For NbInO4 (P-4m2), the pressure giving a volume per atom of 11.15 Å³ within 0.02 Å³ is located by calculations with PBEsol in VASP. Calculations are available only at the following settings: 0, 2, 4 and 6 GPa.

At 4 GPa, the first run yields 10.91 Å³. It is known that pressure lowers the volume per atom. As the value was too low, the search moved to 2 GPa, and the result was 11.03 Å³.

Linear estimation from the last two runs places the target near 0.0 GPa. The closest available setting, 0 GPa, gives 11.15 Å³. This lies within the tolerance of the target value, and the search ends here.